The task is to find the share of Hg replaced by Cd at which HgSe (zinc blende) has a Poisson's ratio of 0.3659, within 0.0004. The calculations are carried out with PBEsol in Quantum ESPRESSO. Calculations are possible at 0, 25, 50, 75 and 100 %, but not at any setting in between.

The first calculation is made at 0 % and gives 0.3748. At the extreme setting the value is too high. With no setting further out to try, the search has to continue on the opposite side, and 25 % is the next candidate. Its result is 0.3735. Not far enough yet, so the next run goes further, to 50 %. The result is 0.3728. The direction was right but the step too short, so we continue to 75 %, which gives 0.3711. We are getting closer but have not yet reached the target. A run further on, at 100 %, gives 0.3659. As this falls within the tolerance, we stop the search, having made five runs in total.

The table below lists every run described above, in the order in which they were carried out.

| share replaced (%) | Poisson's ratio |
|---|---|
| 0 | 0.3748 |
| 25 | 0.3735 |
| 50 | 0.3728 |
| 75 | 0.3711 |
| 100 | 0.3659 |